This search seeks the pressure for which the lattice parameter c of VMnS2O2 (Pm) equals 4.9901 Å within 0.0200 Å. All runs are PBEsol calculations in VASP. Only the settings 0, 4, 8 and 12 GPa are available for calculation.

At 0 GPa, the first run yields 5.1099 Å. The last result was too high. The relevant physical fact is that pressure usually shortens the lattice parameters. Accordingly, 4 GPa was chosen next. This run gave 5.0226 Å. The target has not yet been reached in this direction. The next run is at 8 GPa and gives 4.9364 Å. The results for 4 GPa and 8 GPa lie on either side of the target of 4.9901 Å. These two settings are neighbours in the available set. Both results miss the tolerance. The nearer one belongs to 4 GPa and equals 5.0226 Å. The target would be reached at about 5.5 GPa on a straight line between them.